The task: find the strain along [100] under uniaxial stress at which YInN2 (C2/m) has a band gap of 0.47 eV, to within 0.01 eV. Each run is a PBEsol calculation in Quantum ESPRESSO. The choice is limited to -2, -1, 0, +1 and +2 %, the only settings at which runs can be made.

At +1 %, the first result is 0.52 eV. The result lies above the target. A second run at +2 % shows which way to go: it gives 0.47 eV. The result is within the tolerance, so no more runs are needed. The search took two runs.